Among 12 crystals that contain antimony, find one with an effective hole mass of 1.94 mₑ (tolerance 0.08 mₑ). Calculations: vdW-DF-C09 in SIESTA, one candidate per run.

The minimum direct gap of every candidate is already known from previous calculations:

| candidate | structure | minimum direct gap (eV) |
|---|---|---|
| Ge2Sb2Te4S | R3m | 0.524 |
| InSb3S6 | R3m | 0.310 |
| Li2VSbO6 | R-3 | 1.987 |
| ScSb3Te5Se | Pm | 0.536 |
| Al4SbAs3 | Amm2 | 0.833 |
| InBSbP | R3m | 0.691 |
| Sc2GeSb2Se7 | P-3m1 | 0.499 |
| TaSbO5 | Pm | 1.413 |
| ScGe2SbTe5 | P3m1 | 0.351 |
| Na2NbSbO6 | R-3 | 2.369 |
| Li2TaSbO6 | R-3 | 2.940 |
| LiSbSeO | R3m | 1.958 |

Among crystals that contain antimony, those with a larger minimum direct gap have mostly had a larger effective hole mass in earlier results. That guides which candidate to try.

The first candidate is Sc2GeSb2Se7, with an effective hole mass of 0.73 mₑ. Fell short. Next, TaSbO5, whose minimum direct gap is larger at 1.413 eV, gives 1.87 mₑ. This crystal fits, so the search stops.